The target is a Young's modulus of 191.2 GPa, with a tolerance of 10.0 GPa, among 14 crystals that contain tantalum. Each candidate is calculated in turn with PET-OMat-S in UPET. Listed below is the mean nearest-neighbour distance of the candidates, as found in earlier calculations.

| candidate | mean nearest-neighbour distance (Å) |
|---|---|
| Ta3V2CrC6 (P-6) | 2.0265 |
| TaNbP2 (P4/mmm) | 2.5367 |
| TaP (rock salt) | 2.5287 |
| TaNbMo2P4 (Imm2) | 2.4886 |
| TaNbVN3 (P3) | 2.0354 |
| Na2TaNbP4 (C2/m) | 2.6342 |
| Li2ScTaRh4 (R-3m) | 2.6185 |
| TiTaAl3Co3 (P-4m2) | 2.6258 |
| Ta2Nb3N5 (C2/m) | 2.1674 |
| HfTa2Si9C12 (P31m) | 1.9326 |
| Ta2Mo4CN5 (P3m1) | 2.1844 |
| ZrTaInC (P-6m2) | 2.4462 |
| TaVO4 (P2_1/c) | 1.9991 |
| TaNbCN (Pma2) | 2.2227 |

The choice of candidates follows a pattern seen in earlier results for crystals that contain tantalum: a larger mean nearest-neighbour distance mostly comes with a lower Young's modulus.

The search begins with TaNbMo2P4, which gives 314.8 GPa. That is too high, so a crystal with a larger mean nearest-neighbour distance comes next: Na2TaNbP4, with 2.6342 Å. It gives 61.5 GPa. The last two results, joined by a straight line, point to a mean nearest-neighbour distance near 2.5596 Å. Next is TaNbP2, whose mean nearest-neighbour distance of 2.5367 Å is the closest remaining. The result is 192.6 GPa. This is the crystal that was looked for, so the search ends here.